Young's modulus across a set of crystals of space group P3m1 that contain tellurium

Among 17 crystals of space group P3m1 that contain tellurium, a crystal with a Young's modulus within 1.0 GPa of 31.5 GPa is sought. Each candidate is calculated in turn with MACE-MPA-0, using MACE 0.3.16.

For each candidate, the mean nearest-neighbour distance from earlier calculations is given in the table.

```
candidate,mean nearest-neighbour distance (Å)
YCuTeO,2.281
Cd3HgTe2S2,2.673
Hg6TeSe3S2,2.680
Cd5HgTe6,2.879
Hg3Te2Se,2.802
MgHgTe2,2.839
Cd6TeSe2S3,2.630
CaZnTeSe,2.648
Zn2TeSe,2.541
Mn5HgTe6,2.792
Zn3Te2Se,2.586
CoPb2TeSe2,2.782
Zn8TeSe3S4,2.408
Hg6TeSe2S3,2.654
Zn4Hg4Te3SeS4,2.482
Zn5HgTe6,2.701
Zn6TeSe2S3,2.411
```

Among crystals of space group P3m1 that contain tellurium, a larger mean nearest-neighbour distance has mostly gone with a lower Young's modulus in earlier results, and the search uses this as a guide.

Starting with Cd3HgTe2S2, the result is 35.7 GPa.

This is too high, so a crystal with a larger mean nearest-neighbour distance is next: Zn5HgTe6, with a mean nearest-neighbour distance of 2.701 Å. It gives 50.6 GPa.

The result for Zn5HgTe6 moved away from the target, against the rule of thumb, so the mean nearest-neighbour distance is not all that counts. The search continues. Being above the target, this calls for a larger mean nearest-neighbour distance. Cd5HgTe6, at 2.879 Å, gives 31.9 GPa.

The crystal matches the target value 31.5 GPa within the tolerance, which ends the search.